One candidate at a time, PBEsol calculations in Quantum ESPRESSO give the band gap of 8 crystals that contain yttrium until one reaches 1.4 eV, within 0.1 eV. Earlier calculations give the formation energy of each candidate:

```
candidate  structure  formation energy (eV/atom)
KYHg2Cl8          Cm                       -1.37
YCl3          P6_3/m                       -2.37
Y3Al2GaN6       P3m1                       -1.20
Y2O3        P4_2/mcm                       -3.35
YTeF          P4/nmm                       -2.59
YVSe4       I4_1/amd                       -0.98
La2Y2Si3       P-6m2                       -0.36
YGa2InN4        P2/m                       -0.46
```

For crystals that contain yttrium, a higher formation energy has mostly come with a smaller band gap in earlier results, and the choice uses this.

The first candidate is YGa2InN4. Its band gap comes out as 0.2 eV. To bring the value up, the next candidate has a lower formation energy: KYHg2Cl8 (-1.37 eV/atom). It returns 1.9 eV. The last two points suggest, on a straight line, a formation energy of about -1.10 eV/atom. With -1.20 eV/atom, Y3Al2GaN6 is the closest remaining choice, giving 1.4 eV. Done in three runs: this crystal is the one that was looked for.